The aim is to identify, among 12 crystals that contain indium, one whose effective electron mass equals 0.352 mₑ within 0.009 mₑ. Each candidate is calculated separately in VASP using r2SCAN. The calculations start from structures that had already been relaxed at the PBEsol level.

Previous calculations give the following values of the minimum direct gap for the candidates.

| candidate | structure | minimum direct gap (eV) |
|---|---|---|
| GaIn2BN4 | Pm | 1.080 |
| GaInBi2O6 | P-6m2 | 2.321 |
| AlInP2 | R3m | 2.159 |
| Al3InAs2P2 | R3m | 2.284 |
| Cs2InTlH6 | Fm-3m | 1.630 |
| AlIn2AsP2 | Cm | 1.451 |
| InPO4 | I4_1/amd | 3.937 |
| Al2Ga5InN8 | I-4m2 | 2.194 |
| Al3InO6 | R3 | 4.517 |
| Ga2InBN4 | Pm | 1.667 |
| MgInSe2I | P2/m | 1.281 |
| Sc2Al2InN5 | I4/mmm | 1.205 |

For crystals that contain indium, previous results show a tendency for the effective electron mass to be larger where the minimum direct gap is larger. This is used to guide the search. AlIn2AsP2 is taken as the starting candidate, and its effective electron mass is found to be 0.108 mₑ. With the value too low, InPO4 is chosen next for its larger minimum direct gap of 3.937 eV. The calculation returns 0.356 mₑ. This is close enough to the target of 0.352 mₑ, and the search concludes with this crystal after two runs.